KYGa2Sb2 (Pmm2), mean nearest-neighbour distance. Want 2.83 Å, within 0.01 Å. Will scan pressure. PBE calculations in VASP 6.6.1. We can compute at 0, 1.5, 3 and 4.5 GPa and at no other settings.

Initial setting 0 GPa. Got 2.91 Å.
So far the value is too high. We know that pressure usually brings the atoms closer together. That points to 1.5 GPa, which gives 2.88 Å.
By a straight line through the last two points, the target lies at about 4.0 GPa. The run at 4.5 GPa, the closest setting available, gives 2.83 Å.
That is within the tolerance. We stop here.